# Screening crystals of space group P4/mmm for a target longitudinal speed of sound

This search covers 9 crystals of space group P4/mmm. The target longitudinal speed of sound is 4.407 km/s, with a tolerance of 0.100 km/s. One candidate at a time is calculated with PBEsol, using the unnamed code. We already have the mean nearest-neighbour distance of each candidate from earlier calculations. The values are as follows.

| candidate | mean nearest-neighbour distance (Å) |
|---|---|
| TaNbRu2 | 2.697 |
| Pt5Rh | 2.728 |
| HfTi3C4 | 2.136 |
| BaCaSn2O6 | 2.190 |
| NbRhIr2 | 2.734 |
| TiAl2Co | 2.535 |
| AlGaIr2 | 2.598 |
| ZrAg | 2.965 |
| NiSiGe | 2.371 |

Earlier results for crystals of space group P4/mmm help here. In them, mean nearest-neighbour distance and longitudinal speed of sound mostly move in opposite directions. The choice of candidate follows from this. The search begins with TiAl2Co, which gives 7.346 km/s. This is above the target. A larger mean nearest-neighbour distance should help. NbRhIr2 has a mean nearest-neighbour distance of 2.734 Å, and its result is 5.982 km/s. Drawing a straight line through the two latest results gives a mean nearest-neighbour distance of about 2.964 Å. The nearest candidate left is ZrAg, with a mean nearest-neighbour distance of 2.965 Å. Its result is 4.336 km/s. This value is close enough to 4.407 km/s. The search is complete after three runs.